The aim here is to find the pressure at which CaH2 (fluorite) has a volume per atom of 11.76 Å³, within 0.05 Å³. The volume per atom was calculated with PET-OMat-S+D3(BJ) in UPET. The setting can take only the values 0, 1.5, 3 and 4.5 GPa, and no other values were available for the calculations.

The first run, at 0 GPa, gives 12.81 Å³. At this point the value is too high. It is known that pressure lowers the volume per atom. Following this, we chose 1.5 GPa, which gives 12.47 Å³.

A straight line through the last two runs reaches the target at about 4.6 GPa. The nearest available setting is 4.5 GPa, which gives 11.79 Å³. This meets the target of 11.76 Å³: the run at 4.5 GPa gives 11.79 Å³. The search needed three runs.